This section looks for the biaxial strain in the (0001) plane at which the Poisson's ratio of NaInSe2 (R-3m) comes to 0.2449 (to within 0.0004). The calculations use PBEsol in Quantum ESPRESSO. A run may be requested at 0, +1.2, +2.4 and +3.6 %, but not at any other setting.

We begin at 0 %, which gives 0.2494. With the first setting already at the limit of the range and its result too high, every remaining candidate lies on one side. Next in line is +2.4 %, with a result of 0.2434. As the target lies between the results for 0 % and +2.4 %, a run at +1.2 %, between them, comes next. It gives 0.2450. That is close enough to the target to count, and the search ends here. If we interpolate between the runs, the value of exactly 0.2449 corresponds to about +1.27 %.